## The density as a criterion for choosing among crystals that contain platinum

The task is to find a crystal with a density of 9.5 g/cm³, within 0.4 g/cm³, among 14 crystals that contain platinum. Each candidate is calculated separately with PET-MAD-S 1.6 in UPET.

For each candidate, the mean atomic mass is known in advance, as listed below.

```json
[
  {"candidate": "TiPt (Pmma)", "mean atomic mass (u)": 121},
  {"candidate": "PtWMo2 (Amm2)", "mean atomic mass (u)": 143},
  {"candidate": "NbAlPtRu (P4mm)", "mean atomic mass (u)": 104},
  {"candidate": "AlAuPt10AsP (Pmm2)", "mean atomic mass (u)": 163},
  {"candidate": "Al2PtRh (P4/mmm)", "mean atomic mass (u)": 88},
  {"candidate": "LaYPt4Ge4 (P4mm)", "mean atomic mass (u)": 130},
  {"candidate": "PtRu2 (C2/c)", "mean atomic mass (u)": 132},
  {"candidate": "PdPt2 (I4/mmm)", "mean atomic mass (u)": 166},
  {"candidate": "Ti2Pt2SiGe (R3m)", "mean atomic mass (u)": 98},
  {"candidate": "BaPtSi3 (I4mm)", "mean atomic mass (u)": 83},
  {"candidate": "La2Al3Ga3Pt4 (P6/mmm)", "mean atomic mass (u)": 112},
  {"candidate": "PdPt (P4/mmm)", "mean atomic mass (u)": 151},
  {"candidate": "Cs2PtI6 (Fm-3m)", "mean atomic mass (u)": 136},
  {"candidate": "LaPt2 (cubic Laves)", "mean atomic mass (u)": 176}
]
```

In earlier results for crystals that contain platinum, the mean atomic mass and the density mostly rise together, so a higher mean atomic mass points to a higher density. This rule informs the choice.

The first candidate is PdPt2. Its density comes out as 18.0 g/cm³. Since the value is too high, the next candidate should have a lower mean atomic mass. For NbAlPtRu (104 u), the result is 11.5 g/cm³. A straight line through the last two results puts the target at a mean atomic mass of about 85 u. Among the remaining candidates, BaPtSi3 comes nearest with 83 u, and it gives 7.0 g/cm³. A linear estimate gives a mean atomic mass of about 95 u for the target. Of the candidates left, Ti2Pt2SiGe lies closest, at 98 u. It gives 9.5 g/cm³. The tolerance is satisfied. The search ends with this crystal.